For Ni2PdRuGe4 (Pm), the biaxial strain in the (001) plane is changed until the density comes to 8.696 g/cm³, within 0.009 g/cm³. Method: PBE. Program: SIESTA. Runs are available only at -2.25, -1.5, -0.75 and 0 %.

At 0 %, the first run gives 8.503 g/cm³.

Current value: too low. It is known that stretching a crystal usually lowers its density. That points to -0.75 %, which gives 8.563 g/cm³.

The last two runs, joined by a straight line, point to about -2.41 %. The closest available setting is -2.25 %, which gives 8.692 g/cm³.

Result: -2.25 %, with 8.692 g/cm³. This meets the target.